The task is to find one of 10 crystals that contain cadmium whose Fermi velocity is 2.139 ×10⁵ m/s, within 0.500 ×10⁵ m/s. The Fermi velocity is obtained from calculations with AM05 in SIESTA, made for a single candidate at a time. The table below lists the mean atomic mass, already known, for each of the candidates.

```
candidate          mean atomic mass (u)
CaCdAu2 (Heusler)                 136.6
AlCd2 (I4/mmm)                     83.9
CdAu (CsCl type)                  154.7
NaCd (CsCl type)                   67.7
CdAg (CsCl type)                  110.1
CdCuS2 (P3m1)                      60.0
CdTe (rock salt)                  120.0
Cd2NF (R-3m)                       64.5
CdSiN2 (R-3m)                      42.1
CaCd (CsCl type)                   76.2
```

For crystals that contain cadmium, earlier results suggest a simple guide: a higher mean atomic mass usually comes with a higher Fermi velocity. The choice of candidates follows this rule.

We begin with CdCuS2, for which the calculation gives 3.545 ×10⁵ m/s.

To bring the result down, a crystal with a lower mean atomic mass is chosen, namely CdSiN2 at 42.1 u, and it yields 2.475 ×10⁵ m/s.

This is the crystal that was sought, and the search ends here.